**The lattice parameter c of HfTiV2O8 (P2) as a function of the pressure**

To find the pressure that brings the lattice parameter c of HfTiV2O8 (P2) to 5.471 Å within 0.003 Å, a series of PBEsol calculations was run in VASP 6.6.1. Calculations are, however, available only at 0, 1.5, 3 and 4.5 GPa, so the answer must be drawn from these settings alone.

Starting at 0 GPa, one obtains 5.494 Å. It is known that pressure usually shortens the lattice parameters. As the result obtained so far is too high, the search moves accordingly to 3 GPa, where the value is 5.447 Å. A straight line through the last two runs reaches the target at about 1.5 GPa. The nearest available setting is 1.5 GPa, which gives 5.470 Å. With the target met to within the tolerance, nothing further is required.